The aim is to find the biaxial strain in the (001) plane at which the volume per atom of ZrHf3O8 (P-42m) reaches 10.650 Å³, within 0.030 Å³. Calculations with PET-MAD-S 1.6+D3(BJ) in UPET are used to answer this. Runs can be performed at -3.6, -2.4, -1.2 and 0 %, and at no settings in between.

The search begins at 0 %, with a result of 11.067 Å³. At this point the result is too high. It is known that stretching a crystal usually gives it more volume. This points the search toward −1.2 %, where the value is 10.860 Å³.

According to a straight line through the previous two runs, the target lies at about −2.4 %. At −2.4 %, the setting closest to this, the calculation gives 10.661 Å³. That value is close enough to the target of 10.650 Å³, and no further runs are needed.